### Matching a required effective hole mass among crystals that contain indium

The search covers 9 crystals that contain indium for an effective hole mass of 0.25 mₑ ± 0.01 mₑ. Each candidate is calculated separately with PBEsol in VASP.

Earlier calculations provide the following band gaps for the candidates.

```
candidate	structure	band gap (eV)
Al5InAs2P4	Cm	1.60
In4CdP4Se	R3m	0.41
AlGa6InAs4P4	P1	0.97
Al3InAg4Se8	C2	0.71
Ga6In2SbAsP6	P1	0.62
NaInICl	P4/mmm	0.81
Al3InAs2P2	Pm	1.39
Sc5In3N8	P3m1	0.90
Lu2GaInO6	P-3m1	1.12
```

In earlier results for crystals that contain indium, the band gap and the effective hole mass mostly rise together. A candidate with a larger band gap is therefore expected to have a larger effective hole mass.

1. The first candidate is In4CdP4Se, with an effective hole mass of 0.12 mₑ.
2. NaInICl follows, chosen for its larger band gap of 0.81 eV. Result: 0.14 mₑ.
3. To raise the value, Lu2GaInO6 (band gap 1.12 eV, so larger) is tried: 0.51 mₑ.
4. A straight line through the last two results puts the target at a band gap of about 0.90 eV. Closest among those left is Sc5In3N8 (0.90 eV), which gives 0.25 mₑ.

With this result inside the tolerance, this crystal is the answer. The search ends.